Solving for share of Se replaced by S: the band gap of ZnCd3Se4 (Pmm2)

The task: find the share of Se replaced by S at which ZnCd3Se4 (Pmm2) has a band gap of 1.16 eV, to within 0.03 eV. We compute with PBE in the unnamed plane-wave code. Only 0, 25, 50, 75 and 100 % are available as settings for the runs.

We begin with 0 %. The result is 0.57 eV.

We start at the end of the available settings, and the value comes out too low. The remaining settings all lie on one side, so we take 50 % next and find 0.78 eV.

Still short of the target, we step further to 100 %, which returns 1.17 eV.

We accept this result, since it falls within the tolerance around the target 1.16 eV. The search ends after three runs.

An interpolation between the runs gives about 98.7 % for exactly 1.16 eV.